Task: among 13 crystals of space group P-6m2 that contain arsenic, find one whose maximum atomic spin moment is 3.3 μB, within 0.1 μB. Candidates are computed one after another. We use PBE in VASP. Each candidate's mean nearest-neighbour distance was calculated before. The values are listed here.

```
candidate      mean nearest-neighbour distance (Å)
Mn4Sb3As                                    2.6767
MgMn6Ga3As3                                 2.5623
Cr2SbAs                                     2.6152
MgMn6Al2GaAs3                               2.5654
Mn4AsP3                                     2.3618
Mn2AsCl                                     2.6197
Cr2AsP                                      2.4444
MgMn6Al3As3                                 2.5668
Mn2AsP                                      2.4087
MgVAsP                                      2.5220
Mn2SbAs                                     2.5991
Mn4SbAs3                                    2.5564
Mn4Bi3As                                    2.7466
```

Earlier results for crystals of space group P-6m2 that contain arsenic show a pattern. Those with a larger mean nearest-neighbour distance mostly have a larger maximum atomic spin moment. This guides the choice.

The search begins with MgMn6Ga3As3. It gives 2.2 μB. The result lies below the target. So we move to a larger mean nearest-neighbour distance. Mn4Sb3As, with 2.6767 Å, gives 3.3 μB. This crystal fits. The search is complete after two runs.